Calculations with PBEsol+D3 in SIESTA determine the share of Se replaced by S at which the volume per atom of CdSe (wurtzite) comes to 25.7 Å³, within 0.2 Å³. Settings other than 0, 16.7, 50, 83.3 and 100 % are not available.

The first run, at 100 %, gives 24.2 Å³. Since the first run, at an extreme setting, came out too low, only the settings on one side remain. Setting 83.3 % follows and gives 24.7 Å³.

The last two runs, joined by a straight line, reach the target at about 50 %. The run at 50 %, the nearest setting, yields 25.8 Å³. The target 25.7 Å³ is met within the tolerance, which ends the search after three runs.